Our task is to find, among 12 crystals that contain silicon, a crystal whose band gap equals 1.97 eV within 0.20 eV. Calculations with PBEsol+D3(BJ) in GPAW are carried out for one candidate at a time. All structures entered the calculations in the form obtained from an earlier relaxation with r2SCAN.

For all candidates, the mean atomic mass is known in advance. The values are as follows.

```
candidate	mean atomic mass (u)
Si3Sn6Pb (Cm)	100.4
Si6GeC5 (P31m)	25.1
Na2SrSiS4 (I-42m)	36.2
Si3GeO8 (P-4m2)	23.7
CdCuSiGeO6 (R3)	37.3
LaZn3SiPb (P6_3/mmc)	95.1
Si7Sn3C2 (Cm)	48.1
CaZnSi2O6 (C2/c)	25.8
Li2SiO3 (Cmc2_1)	15.0
ZnSiCl6 (P-3)	38.3
MgSiO3 (Cmcm)	20.1
SiO2 (P3_221)	20.0
```

For crystals that contain silicon, earlier results indicate that the band gap is mostly smaller where the mean atomic mass is higher. The choice of candidate is guided accordingly. Starting with Si7Sn3C2, we obtain 0.00 eV. As the result is too low, we proceed to Si3GeO8, whose mean atomic mass of 23.7 u is lower. The calculation gives 4.91 eV. The last two results suggest, on a straight line, a mean atomic mass of about 38.3 u. We therefore calculate ZnSiCl6, whose mean atomic mass of 38.3 u is the closest remaining, and obtain 1.84 eV. The value is within the tolerance of the target, and this crystal is the one sought.